Setting the band gap of SiGeO4 (C2) by varying the biaxial strain in the (001) plane

Which biaxial strain in the (001) plane gives SiGeO4 (C2) a band gap of 4.32 eV, within 0.01 eV? We address this with PBE+D3(BJ) calculations in CP2K 2026.2. The crystal structures were relaxed beforehand with PBEsol. Calculations are available only at -1, -0.5, 0, +0.5 and +1 %.

We start at +1 %. This gives 4.27 eV. The opening run, at an extreme setting, returns too low a value. This leaves settings on one side only. With 0 %, the result is 4.42 eV. We draw a straight line through the last two results. It reaches the target at about +0.67 %. At +0.5 %, the nearest option, we obtain 4.32 eV. This is within the tolerance, so no further run is needed.